Calculations with HSE06@PBE in GPAW 26.7.0 were used to find the pressure giving WGeO5 (I4mm) a minimum direct gap of 4.127 eV, within 0.010 eV. Before these calculations, the structures had been relaxed with PBE. Runs were possible only at the following settings: 0, 2, 4 and 8 GPa.

At 0 GPa, the first run gave 4.012 eV. After the first run at an extreme setting gave a value that was too low, the search was limited to settings on one side. The result for 4 GPa was 4.167 eV. The results at 0 GPa and 4 GPa bracketed the target. A run at 2 GPa, between them, gave 4.123 eV. At 2 GPa, with 4.123 eV, the target was met after three runs. Interpolating between the runs gave about 2.18 GPa for exactly 4.127 eV.